## Required biaxial strain in the (001) plane for a target volume per atom in CeFeSi (P4/nmm)

Task: find the biaxial strain in the (001) plane at which the volume per atom of CeFeSi (P4/nmm) reaches 17.624 Å³, within 0.030 Å³. Calculations use PBEsol in VASP 6.6.1. We can run at 0, +0.75, +1.5 and +2.25 % and at no other setting.

First run, at 0 %: 17.450 Å³. It is known that stretching a crystal usually gives it more volume. The value is too low, so +1.5 % is the next setting. It gives 17.797 Å³. The last two points, joined by a straight line, hit the target near +0.75 %. Next run: +0.75 %. Result: 17.623 Å³. That meets the target of 17.624 Å³ within the tolerance. No further runs are needed.